# Looking through crystals of space group Im-3m for a given longitudinal speed of sound

Among 14 crystals of space group Im-3m, I searched for one with a longitudinal speed of sound of 5.417 km/s, to within 0.200 km/s, calculating candidates one by one with PBE in VASP.

Earlier calculations give the following mean nearest-neighbour distance for the candidates:

| candidate | mean nearest-neighbour distance (Å) |
|---|---|
| Cs3KBr4 | 3.75 |
| Sc4Al3Ru | 2.89 |
| Cs4IBr3 | 3.87 |
| Al3Ru4Ge | 2.60 |
| Al4RhIr3 | 2.61 |
| Ba4TiSn3O12 | 2.23 |
| MgSc3Ag4 | 2.96 |
| Al4Co3Rh | 2.51 |
| AgSe3 | 2.79 |
| Ta7Nb | 2.87 |
| Li4MgHg3 | 2.88 |
| Al4RhRu3 | 2.60 |
| CsK3Br4 | 3.60 |
| Sc4AlRu3 | 2.82 |

Among crystals of space group Im-3m, a larger mean nearest-neighbour distance has mostly gone with a lower longitudinal speed of sound in earlier results, so I let that guide which candidate to try.

For AgSe3, the first candidate, I get 4.054 km/s.

To bring the value up I go to a smaller mean nearest-neighbour distance: Al4Co3Rh at 2.51 Å gives 7.009 km/s.

The last two results define a straight line that reaches the target at a mean nearest-neighbour distance of about 2.66 Å. Of the candidates not yet calculated, Al4RhIr3 (2.61 Å) is closest, and its result is 5.482 km/s.

The result is close enough to 5.417 km/s, which makes this the crystal I was after.